The aim is to locate the share of Zn replaced by Mg for which ZnSiN2 (Pna2_1) has a lattice parameter c of 4.993 Å, accurate to 0.002 Å, and UPET 0.3.1 calculations at the PET-OMAD-S level serve this purpose. It should be kept in mind that the available settings are limited to 0, 25, 50, 75 and 100 %.

A calculation at 0 % provides the starting value of 5.024 Å. A value that is too high at the very end of the range leaves only the settings on one side to be tried, and the search accordingly moved to 50 %, where the result was 5.013 Å. The previous step fell short, though in the correct direction, and a run at 75 % beyond it gives 5.004 Å. The last step did not go far enough, so the search advances to 100 %, obtaining 4.994 Å. This value is within the tolerance of the target, so no further runs were needed, and the search was complete after four runs.